Our question is which of 14 crystals of two elements has an elastic constant C44 equal to 46.3 GPa, within a tolerance of 4.0 GPa. We answer it by calculating one candidate at a time, with PBE in Quantum ESPRESSO. We start from earlier calculations, which provide the volume per atom of each candidate. The following table summarizes them.

```
candidate	structure	volume per atom (Å³)
AlN	wurtzite	10.67
LiHg	CsCl type	18.62
CdTe	wurtzite	36.40
BSb	zinc blende	18.32
SrO	rock salt	17.44
HfO2	fluorite	10.92
KF	rock salt	19.73
ZrHf	R-3m	22.89
YHg	CsCl type	25.88
Li3Sb	Fm-3m	17.50
AgPt	P4/mmm	16.52
BP	wurtzite	11.75
LiI	wurtzite	33.43
TiZn	CsCl type	15.50
```

Earlier results for crystals of two elements show that those with a larger volume per atom mostly have a lower elastic constant C44. We use this trend to guide our choice.

A first calculation is made for AgPt. The result is 50.5 GPa.

Since the value is too high, the next candidate should have a larger volume per atom. We take SrO (17.44 Å³) and find 54.4 GPa.

Against our expectation, SrO takes us further from the target. Evidently the volume per atom does not determine the result on its own. Since the value is too high, the next candidate should have a larger volume per atom. We take LiHg (18.62 Å³) and find 24.4 GPa.

The result falls short of the target. Following the rule of thumb, we move to a smaller volume per atom and calculate Li3Sb, whose volume per atom is 17.50 Å³. The result is 47.9 GPa.

This is the crystal we were looking for, and the search ends here after four runs.